For a set of 13 crystals of space group C2/c, a candidate with a shear modulus of 80.6 GPa, within 2.0 GPa, was sought. The calculations were performed with SevenNet 0.13.0 and SevenNet-l3i5, one candidate at a time. For each candidate, the volume per atom obtained in earlier calculations is summarized in the table below.

| candidate | volume per atom (Å³) |
|---|---|
| GdNbSe4 | 25.6 |
| Fe5B2 | 9.6 |
| LuScTi2O7 | 13.9 |
| Co5B2 | 9.2 |
| Sr3Si2P4 | 25.2 |
| CsGaS2 | 33.1 |
| GdNbS4 | 22.4 |
| YTaS4 | 22.0 |
| NiP2 | 14.8 |
| LuYSi2O7 | 13.1 |
| Ca2In2O5 | 14.2 |
| CdSi2SnO6 | 13.4 |
| SbAsO5 | 14.0 |

Earlier results for crystals of space group C2/c show that those with a larger volume per atom mostly have a lower shear modulus. This trend was used to guide the choice of candidates.

The first candidate was Sr3Si2P4, for which a shear modulus of 25.2 GPa was obtained. The result lay below the target. Accordingly, a candidate with a smaller volume per atom was selected, namely Co5B2 (9.2 Å³), which gave 80.6 GPa. This crystal matches the target of 80.6 GPa within the tolerance and was accordingly taken as the result of the search.